### Selecting among palladium-doped crystals by substitution energy

The aim is to find which of 10 palladium-doped crystals has a substitution energy of 5.3 eV, to within 0.2 eV. The substitution energy is calculated with r2SCAN+rVV10 in the unnamed code, one candidate at a time.

The table below gives the distance to the site's neighbours of each candidate, taken from earlier calculations.

| candidate | crystal structure | defect | mean distance to neighbours (Å) |
|---|---|---|---|
| VPt3 | I4/mmm | Pd-doped, cell of 32 atoms | 2.739 |
| Ru | fcc | Pd-doped, cell of 27 atoms | 2.707 |
| LaAlO3 | R-3c | Pd-doped, cell of 40 atoms | 2.044 |
| MoS2 | P6_3/mmc | Pd-doped, cell of 54 atoms | 2.455 |
| LiNbO3 | R3c | Pd-doped, cell of 70 atoms | 2.304 |
| CdSiP2 | I-42d | Pd-doped, cell of 40 atoms | 2.377 |
| NiCu | P4/mmm | Pd-doped, cell of 32 atoms | 2.540 |
| SrCuAs | P6_3/mmc | Pd-doped, cell of 24 atoms | 2.512 |
| HgS | zinc blende | Pd-doped, cell of 32 atoms | 2.376 |
| Ti | hcp | Pd-doped, cell of 36 atoms | 2.880 |

Earlier results for palladium-doped crystals show that those with a larger distance to the site's neighbours mostly have a lower substitution energy. This trend, which holds for palladium-doped crystals, guides the choice of candidates.

For Pd-doped SrCuAs, the first candidate, the substitution energy comes out at -0.5 eV.

This is too low, so the next candidate has a smaller distance to the site's neighbours: Pd-doped LiNbO3, with 2.304 Å. It gives 5.4 eV.

This crystal matches the target within the tolerance and is the one sought.